A crystal with a set minimum direct gap among crystals of space group P3m1 that contain sulfur

Which of 10 crystals of space group P3m1 that contain sulfur has a minimum direct gap of 1.08 eV, within 0.06 eV? The minimum direct gap is calculated for one candidate at a time, with HSE03 in VASP 6.6.1. The input structures had been relaxed with PBEsol first.

Already available for all candidates: the mean atomic mass.

```
candidate   mean atomic mass (u)
Zn2HgSeS2                     79
Cd2SeS                        84
HgPbSeS                      130
Zn2TeS                        73
Mg3HgTe3S                     86
LiGaS2                        35
Pb6Te2Se3S                   147
Zn3BeSeS3                     48
ZnHgS2                        83
Zn8Se3S5                      58
```

The search relies on earlier results for crystals of space group P3m1 that contain sulfur. In these, the minimum direct gap is mostly smaller where the mean atomic mass is higher.

Starting candidate: Zn8Se3S5, with 2.45 eV. The value is too high, so the search moves to a higher mean atomic mass. HgPbSeS has 130 u, and its result is 1.09 eV. This is the crystal that was looked for. The search ends here.